Calculations with SevenNet-0 in SevenNet 0.13.0 serve to determine the share of Zn replaced by Cd at which MgZnSeS (P3m1) reaches a transverse speed of sound of 1.86 km/s, within 0.03 km/s. The accessible settings are limited to 0, 33.3, 66.7 and 100 %, and no intermediate values can be run.

A first run at 66.7 % yields 2.16 km/s. Too high so far. With only one run the direction is unknown, so 33.3 % is tried next and gives 2.27 km/s. Wrong direction. At 100 %, on the other side, the result is 1.87 km/s. This is within the tolerance of the target, and the search ends.